Minimum direct gap of AlP (wurtzite) tuned by strain along [11-20] under uniaxial stress

Calculations with LDA in CP2K were used to find the strain along [11-20] under uniaxial stress that brought the minimum direct gap of AlP (wurtzite) to 2.268 eV, within 0.020 eV. Runs were possible only at 0, +1, +2 and +3 %.

The series began at 0 %, with a result of 2.369 eV.
The first run had used a setting at one end of the range, and its result was too high. Only settings on one side were left, so +2 % came next. It gave 2.162 eV.
From a straight line through the last two points, the target lay at about +1.0 %. At +1 %, the nearest available setting, the result was 2.268 eV.
That met the target within the tolerance. The search was closed after three runs.